### Sc2AlIn2N5 (C2/m): locating the thickness of a film with (100) faces that yields a chosen work function

Using PBEsol in Quantum ESPRESSO 7.5, runs on Sc2AlIn2N5 (C2/m) are made at several values of thickness of a film with (100) faces until the work function comes to 5.057 eV, within 0.006 eV. The accessible settings are limited to 4.6, 9.1, 13.7 and 18.3 Å, and the answer is therefore confined to these values.

Starting at 18.3 Å, the calculation yielded 5.116 eV.

Because the first run was made at the extreme setting and its result was too high, the search can proceed in one direction only. The run at 9.1 Å followed and gave 5.060 eV. The result agrees with the target of 5.057 eV within the tolerance, so no further runs are needed. The search took two runs.